This workflow looks for the share of Se replaced by Te that brings the film height of ZrSeS (single layer) to 3.53 Å, allowing a deviation of 0.03 Å, and answers the question with r2SCAN calculations in VASP 6.6.1. No runs can be made between the listed settings, which are 0, 25, 50 and 75 %.

The search begins at 50 %, where the calculation gives 3.81 Å. As the result is too high and the direction of change is not yet known, the workflow tries 0 % next and obtains 3.21 Å. The linear estimate from the last two runs is about 27 %. Taking the nearest available setting, 25 %, the calculation gives 3.51 Å. With this, the target of 3.53 Å is met within the tolerance, and no further runs are needed.